### Biaxial strain in the (0001) plane required for a target minimum direct gap of ZnSnO3 (R3c)

The biaxial strain in the (0001) plane is sought at which ZnSnO3 (R3c) has a minimum direct gap of 1.016 eV within 0.010 eV. Each run is a PBE calculation in VASP. Settings other than 0, +1, +2 and +3 % are not available.

First run: 0 %, with 1.051 eV.

Since the first run, at an extreme setting, came out too high, only the settings on one side remain. Setting +2 % follows and gives 0.929 eV.

A straight line through the last two runs reaches the target at about +0.6 %. The nearest available setting, +1 %, gives 0.996 eV.

The search ends without a match. Settings 0 % and +1 % are neighbours whose results bracket 1.016 eV, yet both fall outside the tolerance. Closest is +1 %, at 0.996 eV, and a straight line between the two results meets the target near +0.6 %.